## Searching crystals that contain nickel for a target Young's modulus

Using PET-OMat-S in UPET, we calculate the Young's modulus of 10 crystals that contain nickel one by one until one reaches 112.99 GPa, within 4.00 GPa.

Previous calculations provide the volume per atom of each candidate. They are listed in the table below.

| candidate | volume per atom (Å³) |
|---|---|
| Mn2NiAuPb2 (R3m) | 20.7 |
| Fe3Co2Ni (Cmmm) | 11.4 |
| CoNiPdRuSi8 (R3m) | 14.3 |
| NiPd2RuSi8 (Cm) | 15.2 |
| NiPdRuSi6 (P3m1) | 14.9 |
| In4NiAuSn4 (C2) | 24.4 |
| CaCoNiSn2 (I-4m2) | 20.7 |
| LuAlNiRe (F-43m) | 15.9 |
| Fe5NiTe6 (P-3m1) | 18.3 |
| CoNi2 (CdI2 type) | 10.8 |

To choose among the candidates, we use what earlier results for crystals that contain nickel show: a larger volume per atom mostly comes with a lower Young's modulus.

The search starts with Fe5NiTe6, which gives 79.98 GPa. The result falls short, and the next choice is LuAlNiRe, whose volume per atom of 15.9 Å³ is smaller. It yields 111.08 GPa. With this result the search is complete, and this is the crystal that was looked for.